At which pressure does the minimum direct gap of ZnCl2 (R-3m) reach 4.10 eV, to within 0.01 eV? We answer this with LDA calculations in PySCF 2.15.1. The structures used here come from an earlier relaxation with PBE+D3(BJ). We can run the calculations at 0, 0.5, 1 and 1.5 GPa, and at no other settings.

We start at 0 GPa and obtain 4.00 eV. Since the first run already used a setting at the edge of the range and gave too low a value, only one direction is left. The run with 1 GPa gives 4.06 eV. A straight line through the two latest results hits the target at about 1.67 GPa. The closest setting is 1.5 GPa, with a result of 4.10 eV. The run at 1.5 GPa gives 4.10 eV, which meets the target of 4.10 eV. This took three runs.